### Formation energy across crystals of space group P3m1: looking for a match

Target: a formation energy of −1.163 eV/atom, within 0.030 eV/atom, among 10 crystals of space group P3m1. Calculations are SevenNet-l3i5 in SevenNet 0.13.0, one candidate per run.

The table below gives the mean atomic mass of each candidate, which I already had.

| candidate | mean atomic mass (u) |
|---|---|
| TiNbCo8W2 | 81.66 |
| GaCuO2 | 41.32 |
| TiAlCo8W2 | 76.17 |
| MnCd4S5 | 66.49 |
| Zr3WMo2N6 | 61.12 |
| Si5Ge7 | 54.07 |
| Ti3GaN4 | 33.67 |
| GaCuSe2 | 72.80 |
| ZnCd2HgTe4 | 125.15 |
| GaCuS2 | 49.35 |

Among crystals of space group P3m1, a higher mean atomic mass has mostly gone with a higher formation energy in earlier results, so I let that guide the choice. For Zr3WMo2N6, the first candidate, the result is −0.806 eV/atom. Above target. Next candidate: Ti3GaN4, mean atomic mass 33.67 u, which is lower. It gives −1.171 eV/atom. Close enough to −1.163 eV/atom. This is the one.